## Setting the band gap of KLaZr2O6 (I-42m) by means of biaxial strain in the (001) plane

This section looks for the biaxial strain in the (001) plane that gives KLaZr2O6 (I-42m) a band gap of 3.571 eV, within 0.020 eV. All runs use PBEsol in GPAW 26.7.0. Calculations are available only at -2.4, -1.2, 0, +1.2 and +2.4 %.

At +2.4 %, the first run gives 3.456 eV. The first run used an extreme setting. Its value was too low. Only settings on one side remain. The next run uses 0 %. It gives 3.713 eV. A linear estimate from the last two runs puts the target near +1.3 %. The closest setting that can be used is +1.2 %. The run there gives 3.580 eV. This value is close enough to the target. The search is complete.